The question is which share of Ga replaced by Al gives GaBN2 (R3m) a lattice parameter c of 14.22 Å, within 0.01 Å. It was answered by calculations with PBEsol in Quantum ESPRESSO 7.5. Bear in mind that we can only look at 0, 33.3, 66.7 and 100 %, since those are the settings for which runs can be done here.

A first calculation at 100 % yields 14.02 Å.

The first run sat at one end of the available settings and its value came out too low. That leaves only the settings on one side, so the next run uses 66.7 %, which gives 14.13 Å.

A straight-line estimate through the last two runs lands at about 39 %. Since 33.3 % is the nearest available setting, that was run next, giving 14.22 Å.

That is close enough to the target of 14.22 Å, and the search ends.

The table below lists every run described above, in the order in which they were made.

```
share replaced (%)  c (Å)
100                 14.02
66.7                14.13
33.3                14.22
```